Finding a crystal with a given transverse speed of sound among crystals of space group P3m1

Target: a transverse speed of sound of 2.0 km/s, within 0.1 km/s, from a pool of 10 crystals of space group P3m1. Each run covers one candidate, using SevenNet-l3i5 in SevenNet 0.13.0.

Known values of the volume per atom, taken from earlier calculations, are given for all candidates in the table.

```
candidate,volume per atom (Å³)
Mg6TeS5,24.8
YScInN3,13.1
Cd6TeS5,27.7
TaSiC2,12.4
ZrNbCN,11.9
Si5GeSnC5,12.8
Si7Sn9,28.7
GaInAsN,19.7
ZnCd2HgTe4,34.9
In2TlP3,26.9
```

Guiding the search is a trend seen earlier in crystals of space group P3m1, whose members with a larger volume per atom mostly show a lower transverse speed of sound.

The first candidate is Mg6TeS5, with a transverse speed of sound of 2.7 km/s. The value lies above the target. Next is Si7Sn9, whose volume per atom of 28.7 Å³ is larger, and it gives 2.0 km/s. With 2.0 km/s, Si7Sn9 reaches the target of 2.0 km/s. This took two runs.